## Tuning the volume per atom of SiPbC2 (R3m) by biaxial strain in the (0001) plane

To find the biaxial strain in the (0001) plane at which SiPbC2 (R3m) had a volume per atom of 13.450 Å³, within 0.030 Å³, a series of CHGNet 0.3.0+D3(BJ) calculations was run in the chgnet package. Runs could be performed only at -3, -2, -1 and 0 %.

The search began at 0 %, which gave 13.816 Å³. At this stage the result was too high. It is known that stretching a crystal usually gives it more volume, so the search moved to -2 %. There the value was 13.439 Å³.

Since this fell within the tolerance, the search stopped after two runs. Interpolation between the runs put the setting for exactly 13.450 Å³ at about -1.94 %.